CaO (rock salt): choice of strain along [001] under uniaxial stress for a target volume per atom

For CaO (rock salt), the strain along [001] under uniaxial stress is varied until the volume per atom comes within 0.020 Å³ of 14.554 Å³. All runs use PBE in CP2K. Only -1.5, 0, +1.5 and +3 % can be used as settings.

Starting at 0 % gives a value of 14.296 Å³. A value that is too low calls for a change of setting. It is known that stretching a crystal usually gives it more volume. This points to +1.5 %. With +1.5 %, the value is 14.417 Å³. A linear estimate from the last two runs puts the target near +3.2 %. The run is made at +3 %, the closest available setting. The result is 14.541 Å³. This lies close enough to the target of 14.554 Å³. The search stops after three runs.

All runs described above are listed below in the order they were made.

```
strain (%)  volume per atom (Å³)
0                         14.296
1.5                       14.417
3                         14.541
```